# Searching over the biaxial strain in the (001) plane for a target density in ZnNi (P4/mmm)

Using VASP 6.6.1 with PBE, we search for the biaxial strain in the (001) plane at which the density of ZnNi (P4/mmm) equals 8.51 g/cm³ within 0.01 g/cm³. Calculations can only be run at the following settings: -2.4, -1.6, -0.8 and 0 %.

A first run at -2.4 % yields 8.62 g/cm³.

The value so far is too high. Since stretching a crystal usually lowers its density, the next setting should be -1.6 %, which gives 8.58 g/cm³.

From a straight line through the two most recent points, the target lies near -0.20 %. At 0 %, the nearest available setting, the result is 8.51 g/cm³.

This is within the tolerance, so the search stops here.

For reference, all of the runs are collected in the following table in the order they were made.

| strain (%) | density (g/cm³) |
|---|---|
| -2.4 | 8.62 |
| -1.6 | 8.58 |
| 0 | 8.51 |